# Finding the share of Se replaced by Te at which PdPt3Se8 (R-3) reaches a target volume per atom

At which share of Se replaced by Te does the volume per atom of PdPt3Se8 (R-3) reach 20.88 Å³, within 0.20 Å³? We answer this with PBEsol calculations in VASP. The available settings are 0, 37.5, 62.5, 87.5 and 100 %. Runs at any other setting are not possible.

Our first calculation is at 87.5 %. It yields 23.18 Å³.
The value is too high. We do not yet know the direction, so a second run is made at 37.5 %. The result is 20.94 Å³.
The result lies within the tolerance of the target value. We stop.